The question here concerns CeO2 (fluorite): what biaxial strain in the (001) plane brings its mean nearest-neighbour distance to 2.3739 Å, give or take 0.0010 Å? Calculations with r2SCAN, carried out in GPAW, provide the answer. Runs can be made at 0, +0.75, +1.5 and +2.25 %, but not at values in between or beyond these.

We begin at 0 %, where the calculation yields 2.3570 Å. The result up to this point is too low. It is known that stretching a crystal usually moves its atoms apart, so the setting has to be shifted accordingly, and with +0.75 % the calculation gives 2.3655 Å. Drawing a straight line through the two latest results, we expect the target near +1.49 %. We therefore run at +1.5 %, the closest setting available, and obtain 2.3741 Å. Since this is within the tolerance, no further runs are needed, and the search ends after three runs.

For reference, every run discussed so far is collected in the following table, in the order in which it was carried out.

```
strain (%)  mean nearest-neighbour distance (Å)
0                                        2.3570
0.75                                     2.3655
1.5                                      2.3741
```